Control of mean nearest-neighbour distance in WMoTe4 (single layer) by share of Te replaced by S

At what share of Te replaced by S does the mean nearest-neighbour distance of WMoTe4 (single layer) reach 2.70 Å, within 0.03 Å? Calculations with PET-OMat-S in UPET are used to answer this. Calculations are available only at 0, 25, 50, 75 and 100 %.

At 25 %, the first run yields 2.60 Å. Being below the target, this result alone does not show which way to move. A run at 50 % gives 2.55 Å. The last step went in the wrong direction, so the next run is at 0 %, on the other side. It gives 2.76 Å. The results for 0 % and 25 %, two neighbouring settings, lie on either side of 2.70 Å and both miss the tolerance. The best available setting is 0 %, giving 2.76 Å. By linear interpolation, the target corresponds to approximately 9 %.

Below, the runs described in this section are listed in the order of execution.

```json
[
  {"share replaced (%)": 25, "mean nearest-neighbour distance (Å)": 2.60},
  {"share replaced (%)": 50, "mean nearest-neighbour distance (Å)": 2.55},
  {"share replaced (%)": 0, "mean nearest-neighbour distance (Å)": 2.76}
]
```